### Finding the pressure at which GaInTeSe2 (R3m) reaches a target lattice parameter a

This search varies the pressure for GaInTeSe2 (R3m) until its lattice parameter a comes within 0.0030 Å of 3.9491 Å. Each run uses PBE+D3(BJ) in GPAW 26.7.0. Runs are possible only at 0, 1, 2 and 3 GPa.

A run at 3 GPa opens the search with 3.9148 Å. With the value too low, the search turns to 2 GPa, because pressure usually shortens the lattice parameters. The run gives 3.9314 Å. By a straight line through the two latest runs, the target falls at about 0.9 GPa. The closest setting, 1 GPa, yields 3.9486 Å. That is within the tolerance. The search ends after three runs.